Target: a minimum direct gap of 1.89 eV, within 0.10 eV, among 11 crystals of space group Cmmm that contain oxygen. Each candidate is calculated with PW91 in SIESTA, one after the other. Each candidate's mean atomic mass is available in advance and appears in the table below.

```
candidate,mean atomic mass (u)
HfSnO4,60
TaBiO4,76
ZrGeO4,38
Ta2O5,63
ZrHfO4,56
ZrTiO4,34
VAlO4,24
Ba2SrTi3O9,43
Ta3O7F,61
VInO4,38
SiSn3O8,43
```

The choice of candidate follows a trend from earlier results for crystals of space group Cmmm that contain oxygen: where the mean atomic mass is higher, the minimum direct gap is mostly larger as well.

1. Calculation of Ta3O7F comes first and gives 2.82 eV.
2. With the value too high, Ba2SrTi3O9 follows, with a lower mean atomic mass of 43 u. It yields 1.93 eV.

This crystal is the one that was looked for, and the search ends after two runs.